Among 17 crystals that contain selenium, the aim is to find a crystal with a formation energy of -1.219 eV/atom, within 0.040 eV/atom. Each candidate is calculated in turn, using PBEsol in Quantum ESPRESSO.

The mean atomic mass of every candidate is already known and is listed in the table below.

| candidate | structure | mean atomic mass (u) |
|---|---|---|
| MgZn4Se5 | R3m | 68 |
| Mg7Se6S | Imm2 | 48 |
| Hg4PbTe4Se | R3m | 160 |
| Cd6Te2SeS3 | Pmm2 | 92 |
| In8CdHgSb8Se2 | Cm | 118 |
| Zn3Se2S | I-4m2 | 64 |
| CaIn2Se4 | Aem2 | 84 |
| CdAg2GeSe4 | P1 | 90 |
| Cd2Hg3Te2Se3 | R3m | 132 |
| HfTiSe4 | Cmmm | 90 |
| ZrHf2NbSe8 | P-4m2 | 98 |
| Cd6Te5Se | P-3m1 | 116 |
| BaSeO4 | F-43m | 47 |
| Li2VSe2 | P-4m2 | 45 |
| Pb3SeS2 | Immm | 127 |
| Ag2HgSnSe4 | I-42m | 106 |
| NiPdSe4 | P2/m | 80 |

In earlier results for crystals that contain selenium, crystals whose mean atomic mass is higher mostly have a formation energy that is higher, which serves as a guide for the selection. The search starts with BaSeO4, and the calculation gives -1.552 eV/atom. The result falls short of the target, so the search moves to MgZn4Se5, whose mean atomic mass of 68 u is higher. It gives -0.763 eV/atom. This is too high, so the next candidate should have a lower mean atomic mass. The choice is Mg7Se6S, whose mean atomic mass is 48 u, and it gives -1.238 eV/atom. After three runs, Mg7Se6S gives -1.238 eV/atom, close enough to -1.219 eV/atom to end the search.